Consider 8 crystals of space group P3m1 that contain selenium. Using rSCAN in GPAW 26.7.0, we calculate the density of states near the Fermi level candidate by candidate until one reaches 0.216 states/eV per atom within 0.009 states/eV per atom. The calculations were done on structures relaxed beforehand with a separate method, rev-vdW-DF2. Each candidate is listed below together with its mean atomic mass, which is known beforehand.

| candidate | mean atomic mass (u) |
|---|---|
| NbMoSe3S | 76.30 |
| Pt2Te2SeS | 126.07 |
| TaMoSe3S | 90.98 |
| ZrMoSnSe6 | 86.63 |
| ZrHfWSe6 | 103.04 |
| ZrReSnSe6 | 96.66 |
| Hf2Te2SeS | 120.54 |
| ReMoSe3S | 91.86 |

Earlier results for crystals of space group P3m1 that contain selenium show that mean atomic mass and density of states near the Fermi level mostly move in opposite directions, so that a higher mean atomic mass tends to go with a smaller value of density of states near the Fermi level. We use this to guide the choice among the candidates.

Beginning with TaMoSe3S, we find 0.411 states/eV per atom.

We are above the target and therefore move to a higher mean atomic mass. For Hf2Te2SeS, at 120.54 u, we find 0.123 states/eV per atom.

The value lies below the target, so the next candidate should have a lower mean atomic mass. We take ZrHfWSe6, with 103.04 u, and obtain 0.221 states/eV per atom.

This time we obtain 0.221 states/eV per atom for ZrHfWSe6, which meets the target after three runs.